**Target mean nearest-neighbour distance in crystals that contain cadmium: candidate search**

Which of 10 crystals that contain cadmium has a mean nearest-neighbour distance of 2.78 Å, within 0.04 Å? The mean nearest-neighbour distance is calculated with PBEsol in GPAW 26.7.0 for one candidate at a time. Known mean atomic mass for all candidates:

```json
[
  {"candidate": "Li2CdPb", "structure": "Heusler", "mean atomic mass (u)": 83},
  {"candidate": "CdCoF4", "structure": "Cmmm", "mean atomic mass (u)": 41},
  {"candidate": "ZnCdSi2O6", "structure": "R3", "mean atomic mass (u)": 33},
  {"candidate": "LiGaCdPt", "structure": "F-43m", "mean atomic mass (u)": 96},
  {"candidate": "Mg2Zn3CdO6", "structure": "R3", "mean atomic mass (u)": 38},
  {"candidate": "CsCdSb", "structure": "P4/nmm", "mean atomic mass (u)": 122},
  {"candidate": "MgMn3Cd2Te6", "structure": "P4/mmm", "mean atomic mass (u)": 98},
  {"candidate": "In2CdGeAs4", "structure": "I-42m", "mean atomic mass (u)": 89},
  {"candidate": "InCdSbTe", "structure": "R3m", "mean atomic mass (u)": 119},
  {"candidate": "CdHg2C3N6", "structure": "C2/m", "mean atomic mass (u)": 53}
]
```

Guide for the choice: in earlier results on crystals that contain cadmium, those with a higher mean atomic mass mostly had a larger mean nearest-neighbour distance. Candidate 1, ZnCdSi2O6: mean nearest-neighbour distance 1.85 Å. That is too low. Next comes a crystal with a higher mean atomic mass: In2CdGeAs4, at 89 u. It gives 2.52 Å. The last two results, joined by a straight line, place the target near a mean atomic mass of 111 u. InCdSbTe, with 119 u, is closest of those left. Result: 2.79 Å. With a target of 2.78 Å, this crystal meets the criterion, and no further crystals are needed.